Suppose we need the lattice parameter a of PbTe (rock salt) to be 6.3747 Å, within 0.0020 Å. Calculations with LDA in VASP 6.6.1 tell us which share of Pb replaced by Sb achieves this. Calculations are available only at the following settings: 0, 6.25, 12.5 and 25 %.

A first calculation at 0 % yields 6.3959 Å.

Starting at the limit of the range, the first run gave too high a value. The remaining settings all lie on one side of it. Of these, 6.25 % comes next. Its run gives 6.3864 Å.

A linear estimate from the last two points puts the target near 13.9 %, so we run at 12.5 %, the closest setting, and obtain 6.3758 Å.

This is close enough to 6.3747 Å to end the search, which took three runs in total.